The aim here is to find the biaxial strain in the (001) plane at which the minimum direct gap of Ge2SiN4 (I-42d) equals 4.360 eV to within 0.010 eV. The calculations use HSE06@PBE as implemented in GPAW 26.7.0. All calculations start from structures relaxed beforehand with PBEsol. Calculations are available only at -1.5, -1, -0.5 and 0 %.

At 0 %, the starting point, the value is 4.215 eV. A value that is too low at the extreme setting of the range leaves only one direction open. The search continued with −0.5 % and obtained 4.292 eV. A straight line through the last two runs reaches the target at about −0.94 %. The nearest available setting is −1 %, which gives 4.362 eV. This lies within the tolerance, and the search ends after three runs.